Setting the density of NbB2 (P6/mmm) by adjusting the pressure

Using rSCAN as run in VASP, calculations are performed for NbB2 (P6/mmm) at several values of the pressure until its density lies within 0.010 g/cm³ of 7.007 g/cm³. The calculations are possible at the settings 0, 2.5, 5 and 10 GPa and at no others.

At 0 GPa, the first run gives a value of 6.887 g/cm³.

So far the value is too low. Since pressure raises the density, the next setting should lie on the side that corrects this, and 2.5 GPa was chosen. It gave 6.944 g/cm³.

The last two runs define a straight line that crosses the target at about 5.3 GPa. Of the available settings, 5 GPa is closest, and it yields 7.000 g/cm³.

The result of 7.000 g/cm³ at 5 GPa is within the tolerance, and 5 GPa is taken as the answer. In all, three runs were needed.